Screening crystals that contain magnesium for band gap

Calculations with LDA in GPAW 26.7.0 determine the band gap of 14 crystals that contain magnesium, one at a time, until one comes to 1.995 eV, within 0.100 eV.

Earlier calculations provide the formation energy of all candidates. They are listed here.

```
candidate              formation energy (eV/atom)
MgZnCdTe3 (P3m1)                           −0.514
Mg4Au3Rh (Im-3m)                           −0.609
MgZn2SeS2 (P3m1)                           −1.014
MgZn2Te3 (P3m1)                            −0.526
MgCd2Se3 (P3m1)                            −0.773
MgZnO2 (C2/m)                              −2.285
Mg2SnPI3 (P4/mmm)                          −0.737
MgSc4ZnO8 (F-43m)                          −3.457
MgZnCd2Se4 (P3m1)                          −0.729
MgCdSi2P4 (I-4)                            −0.326
MgNiSb (half-Heusler)                      −0.464
Mg2SeS (R3m)                               −1.369
Mg5HgTe6 (P3m1)                            −0.724
MgZn2S3 (Cm)                               −1.099
```

Among crystals that contain magnesium, a higher formation energy has mostly gone with a smaller band gap in earlier results. The search uses this to pick the next candidate.

The first candidate is Mg2SnPI3, with a band gap of 0.000 eV. Too low, so the search moves to a lower formation energy. MgZnO2, with −2.285 eV/atom, gives 2.040 eV. MgZnO2 meets the target with 2.040 eV, after two runs.